**Screening crystals of three elements for a wanted transverse speed of sound**

Out of 11 crystals of three elements, which one has a transverse speed of sound of 4.36 km/s, to within 0.09 km/s? I calculated the candidates one by one with MACE-MPA-0 in MACE 0.3.16.

For each candidate, the known mean atomic mass is given in the following table.

```
candidate  structure  mean atomic mass (u)
Ti3MoN4         Pmmm                    37
Co3Ni2Ru        P3m1                    66
NbCo2Rh       P4/mmm                    78
Zn3CuO4         Amm2                    40
Si4Sn3C           Pm                    60
VMoP2           Imm2                    52
CaHfAs2         R-3m                    92
Li2HfN2        P-3m1                    44
MgCd3Cu8       P-4m2                    72
NbAlN2          R-3m                    37
CoNi3Sn4        P2/m                    89
```

Among crystals of three elements, the earlier results show a trend: a higher mean atomic mass mostly comes with a lower transverse speed of sound. This tells us where to look.

First up is CaHfAs2, and its transverse speed of sound is 2.73 km/s. The value is below the target. A crystal with a lower mean atomic mass is needed, so I took Si4Sn3C (mean atomic mass of 60 u), and it gives 2.42 km/s. Si4Sn3C does not follow the rule of thumb: its result is further from the target. So other factors besides the mean atomic mass play a role. Since the result is too low, I moved to a crystal with a lower mean atomic mass, namely Ti3MoN4 (37 u), which gives 4.38 km/s. So this is the one, and the search ends after three runs.